Among 15 crystals that contain tellurium, we calculate the band gap of one candidate at a time with WC in FLEUR, looking for one within 0.1 eV of 0.7 eV. For the geometry, an earlier relaxation with PBEsol was used. The mean atomic mass of every candidate is already known:

```
candidate   structure  mean atomic mass (u)
ZnCd2Te2Se      I-4m2                 104.1
Cd4TeSe2S        Pmm2                  95.9
GeSn2Te3        P-3m1                 115.5
TeSe           P4/mmm                 103.3
MgCd2Te3        I-4m2                 105.3
Mg4TeSeS2        P3m1                  46.0
Cd4TeS3          P3m1                  84.2
MgZnTe2         P-4m2                  86.2
YBiTeSe           R3m                 126.1
Cd6TeSe3S2       P31m                  91.9
Zn3CdTe3Se       Pmm2                  96.3
Pb4TeSe3         R-3m                 149.2
Pb3Te2Se        P-3m1                 159.3
Ba2ZnTeO6       Fm-3m                  56.4
TeO3             R-3c                  43.9
```

The choice is guided by a pattern seen earlier in crystals that contain tellurium. Those whose mean atomic mass is higher mostly have a smaller band gap.

First up is GeSn2Te3, and its band gap is 0.0 eV. The value lies below the target. A crystal with a lower mean atomic mass should help, so Cd4TeS3 (84.2 u) is next, giving 0.0 eV. That is too low, so the next pick has a lower mean atomic mass: TeO3, at 43.9 u. It gives 1.3 eV. A straight line through the last two results puts the target at a mean atomic mass of about 62.5 u. Of the crystals left, Ba2ZnTeO6 comes closest, at 56.4 u, and it gives 0.7 eV. That settles it: this crystal is the one we were after.